### Determination of the biaxial strain in the (0001) plane at which Ni2RuSi6 (P-3m1) attains a prescribed volume per atom

This problem asks for the biaxial strain in the (0001) plane that brings the volume per atom of Ni2RuSi6 (P-3m1) to 14.10 Å³, within 0.02 Å³. Each run is a PET-OMat-S calculation in UPET. The settings for which runs can be made are limited to 0, +0.8, +1.6 and +2.4 %. Values between or beyond these cannot be calculated.

The search begins at 0 %, where the result is 13.97 Å³.

It is known that stretching a crystal usually gives it more volume. As the value so far is too low, the next setting lies on the side this indicates, and the run at +1.6 % gives 14.22 Å³.

A straight line through the last two runs reaches the target at about +0.83 %. The nearest available setting is +0.8 %, which gives 14.09 Å³.

This is within the tolerance, and the search ends here.